## Controlling the density of SrTe (rock salt) with the biaxial strain in the (001) plane

Our aim is a density of 5.023 g/cm³ for SrTe (rock salt), within 0.010 g/cm³, by choosing the biaxial strain in the (001) plane. We find the right setting through PBEsol calculations done with ABINIT 10.8.3. Calculations can be run only at the settings -1.6, -0.8, 0, +0.8 and +1.6 %.

We begin at +0.8 %, which gives 4.887 g/cm³. The result is too low. Physics helps with the next choice here: stretching a crystal usually lowers its density. Following this, we move to 0 %, which gives 4.955 g/cm³. A linear estimate from the last two runs points to about -0.80 %. The nearest setting we can use is -0.8 %, and it gives 5.025 g/cm³. This is within the tolerance, so the search ends here.